The aim is to identify, among 11 crystals of space group Cm that contain gold, a crystal whose lattice parameter c is 7.10 Å to within 0.10 Å. Candidates are calculated one after another with PBEsol using the unnamed code. The following table gives the known mean atomic mass for all candidates.

```
candidate    mean atomic mass (u)
MgAu2SiSe3S                  89.4
ZnAu2SnSe3S                 105.9
InAu                        155.9
ScZnAu6                     161.5
ZnGaAuSe3                    94.8
In3CuAu2Sn6                 126.2
Au2GeSe3                    117.2
In3AgAu2Sn6                 129.9
In2AuSb3                    132.0
TiAu4Pt4                    179.6
La3Ag3AuSn4                 128.4
```

The search draws on a tendency seen in earlier results for crystals of space group Cm that contain gold, where those with a higher mean atomic mass mostly also have a larger lattice parameter c.

1. Calculated first, ScZnAu6 has a lattice parameter c of 9.17 Å.
2. To bring the result down, a crystal with a lower mean atomic mass is chosen, namely ZnAu2SnSe3S at 105.9 u, and it yields 7.16 Å.

As the result falls within the tolerance, this crystal is the one the search was for.